Search among crystals that contain phosphorus for a given minimum direct gap

A crystal with a minimum direct gap of 6.0 eV (tolerance 0.1 eV) is sought among 11 crystals that contain phosphorus. Each candidate is calculated in turn, using SCAN in VASP 6.6.1. Geometries: relaxed earlier with PBEsol.

Known mean atomic masses of the candidates:

| candidate | mean atomic mass (u) |
|---|---|
| AlGa6As4P3 (R3m) | 59.85 |
| Al2GaIn2P5 (Cm) | 50.82 |
| Al2In4Sb2AsP3 (Cm) | 77.05 |
| B3P2N (Imm2) | 18.06 |
| AlIn3As2P2 (Cm) | 72.90 |
| Al2AsP (Cm) | 39.96 |
| RbAu3PI (P3m1) | 139.04 |
| SiP2O7 (P2_1/c) | 20.20 |
| Al7As2P3N2 (Imm2) | 32.83 |
| Rb2Ti2Ag2PN3 (Fmm2) | 55.54 |
| LiAgP2Se6 (C2) | 65.06 |

Among crystals that contain phosphorus, earlier results indicate that a higher mean atomic mass mostly goes with a smaller minimum direct gap. The choice of candidates was guided by this.

AlIn3As2P2 is calculated first: 1.0 eV. To raise the value, SiP2O7 is calculated (mean atomic mass 20.20 u, lower): 6.0 eV. This crystal is the one sought, and the search ends here.